The target is a mean nearest-neighbour distance of 2.1264 Å for K2ZrMoO6 (P4/mmm), within 0.0010 Å, and the setting to find is the pressure. The runs used r2SCAN in VASP. Settings other than 0, 2, 4, 6 and 8 GPa cannot be run.

Starting at 0 GPa gives 2.1364 Å. The value so far is too high. Since pressure usually brings the atoms closer together, the next run was 2 GPa, which gave 2.1290 Å. Since the last step helped but not enough, the next setting is 6 GPa, which gives 2.1152 Å. With the target between the results at 2 GPa and 6 GPa, the next setting is 4 GPa, giving 2.1219 Å. The search ends without a setting inside the tolerance. 2 GPa and 4 GPa are neighbours, and 2.1264 Å falls between their results, yet both miss it. 2 GPa comes closest with 2.1290 Å. Interpolating linearly between the two gives about 2.7 GPa for 2.1264 Å.